Finding a crystal with a set electron affinity among films that contain aluminium

The goal is an electron affinity of 3.411 eV, to within 0.100 eV, among 12 films that contain aluminium. Candidates are calculated one after another with PBE+D4 in CP2K 2026.2. Relaxation of the structures had been done earlier, with PBE. Earlier calculations give the following band gaps for the candidates.

```json
[
  {"candidate": "AlIn2N3(100)", "crystal structure": "Cmc2_1", "film": "15.4 Å", "band gap (eV)": 0.796},
  {"candidate": "AlGa2As3(11-20)", "crystal structure": "P3m1", "film": "4.1 Å", "band gap (eV)": 1.772},
  {"candidate": "Al9As2PN6(100)", "crystal structure": "–", "film": "10 Å, P at the surface", "band gap (eV)": 1.296},
  {"candidate": "Al2O3(10-11)", "crystal structure": "R-3c", "film": "7.9 Å", "band gap (eV)": 3.622},
  {"candidate": "Al3AsN2(100)", "crystal structure": "–", "film": "10 Å, As at the surface", "band gap (eV)": 1.326},
  {"candidate": "AlN(10-10)", "crystal structure": "wurtzite", "film": "13.5 Å", "band gap (eV)": 2.746},
  {"candidate": "AlHO2(110)", "crystal structure": "Pnma", "film": "4.1 Å", "band gap (eV)": 3.964},
  {"candidate": "AlGaO3(001)", "crystal structure": "C2/m", "film": "11.2 Å", "band gap (eV)": 1.297},
  {"candidate": "LuAlO3(11-20)", "crystal structure": "R3c", "film": "10.5 Å", "band gap (eV)": 3.668},
  {"candidate": "Al4SbAsP2(010)", "crystal structure": "Cm", "film": "6.1 Å", "band gap (eV)": 0.179},
  {"candidate": "Al8BiSbAs4P2(11-20)", "crystal structure": "–", "film": "8 Å, Bi at the surface", "band gap (eV)": 0.934},
  {"candidate": "Al2InAs2P(100)", "crystal structure": "Imm2", "film": "6.1 Å", "band gap (eV)": 0.462}
]
```

Earlier results for films that contain aluminium show that those with a larger band gap mostly have a smaller electron affinity. This guides the choice of candidates.

Starting with Al2InAs2P(100), the electron affinity comes out at 4.921 eV. Since that is too high, AlN(10-10), with a larger band gap of 2.746 eV, is next. Result: 2.851 eV. From the last two results, a linear estimate puts the target near a band gap of 2.128 eV. The next candidate is therefore AlGa2As3(11-20), with 1.772 eV. It gives 3.460 eV. The crystal fits the target 3.411 eV. The search is finished.